Which of these 11 crystals of 5 elements has an effective hole mass of 1.074 mₑ, within 0.070 mₑ? I calculated the effective hole mass with r2SCAN in VASP 6.6.1, one candidate at a time. I collected the minimum direct gap of the candidates from earlier calculations in this table:

\begin{tabular}{lr}
\hline
candidate & minimum direct gap (eV) \\
\hline
Cs2CdSnBr2Cl4 (I4/mmm) & 2.672 \\
NbAlSiGeO8 (I-4m2) & 4.171 \\
Ba2Ca2BiPS (I4mm) & 0.737 \\
CdAg2HgAs2S6 (P1) & 1.724 \\
MgCdGePbO6 (R3) & 1.076 \\
Ge2Sn6Te2Se5S (Pm) & 1.062 \\
Zn4Hg2Te4SeS (C2) & 0.638 \\
Zn2Sn2SbAsP2 (P1) & 0.498 \\
K2Na2H4SeS3 (Cm) & 3.503 \\
MgZrCdGeO6 (R3) & 3.762 \\
ZrHfSiGeO8 (P-1) & 2.051 \\
\hline
\end{tabular}

Earlier results for crystals of 5 elements show that those with a larger minimum direct gap mostly have a larger effective hole mass. I used this to guide the choice.

The search starts at Zn2Sn2SbAsP2, whose effective hole mass is 0.107 mₑ.

That is too low, so next is a crystal with a larger minimum direct gap: ZrHfSiGeO8, with 2.051 eV. It gives 1.727 mₑ.

A straight line through the last two results puts the target at a minimum direct gap of about 1.425 eV. The nearest candidate left is CdAg2HgAs2S6 (1.724 eV), and it gives 1.073 mₑ.

That matches the target of 1.074 mₑ within the tolerance, so this crystal is the one, found after three runs.